Strain along [110] under uniaxial stress required for a target volume per atom of SrTiO3 (cubic perovskite)

At which strain along [110] under uniaxial stress does the volume per atom of SrTiO3 (cubic perovskite) reach 12.239 Å³, within 0.020 Å³? Calculations with PBE in Quantum ESPRESSO 7.5 answer this. Calculations are available only at -2.4, -1.2, 0, +1.2 and +2.4 %.

First run: -2.4 %, with 12.022 Å³. Because stretching a crystal usually gives it more volume, a value that is too low calls for a move to -1.2 %. That setting gives 12.095 Å³. A straight line through the last two runs reaches the target at about +1.2 %. The nearest available setting, +1.2 %, gives 12.250 Å³. This meets the target within the tolerance, and no further runs are needed.